# InAg6Sn (Pmm2): adjusting the biaxial strain in the (100) plane to set the volume per atom

To find the biaxial strain in the (100) plane at which InAg6Sn (Pmm2) has a volume per atom of 19.395 Å³ (within 0.020 Å³), I ran r2SCAN calculations in the unnamed plane-wave code. Calculations can only be done at 0, +0.5, +1 and +1.5 %.

Starting at 0 %, the result is 19.169 Å³.

So far the value is too low. The next setting follows from the fact that stretching a crystal usually gives it more volume, which points to +0.5 %. Its result is 19.280 Å³.

The straight line through the two most recent points crosses the target at about +1.02 %. Running at +1 %, the nearest option, gives 19.387 Å³.

That result is within the tolerance of the target, which ends the search.